Search among crystals of space group Pm-3m for a given density of states near the Fermi level

Goal: find which of 12 crystals of space group Pm-3m has a density of states near the Fermi level of 0.72 states/eV per atom, within 0.02 states/eV per atom. The density of states near the Fermi level is calculated for one candidate at a time with r2SCAN in the unnamed plane-wave code.

From earlier calculations, volume per atom for each candidate is as follows.

```
candidate  volume per atom (Å³)
Sc3ZnO                     16.4
Ca3SiN                     21.9
SbO                        16.6
Sr3MgO                     29.9
Ti3AlC                     14.5
Zr3InN4                    12.4
LaB6                       10.2
Hf4C3N                     12.3
InNi3N                     11.3
NbSi3N4                    10.0
Zr4C3N                     12.8
Sc3PbB                     20.4
```

For crystals of space group Pm-3m, earlier calculations found a higher density of states near the Fermi level mostly where the volume per atom is larger. The next candidate is picked on that basis. First candidate: Hf4C3N, with a density of states near the Fermi level of 0.15 states/eV per atom. That is below the target, so the next candidate should have a larger volume per atom: Sr3MgO, whose volume per atom is 29.9 Å³. It gives 0.70 states/eV per atom. Found after two runs: this crystal is within the tolerance of the target value.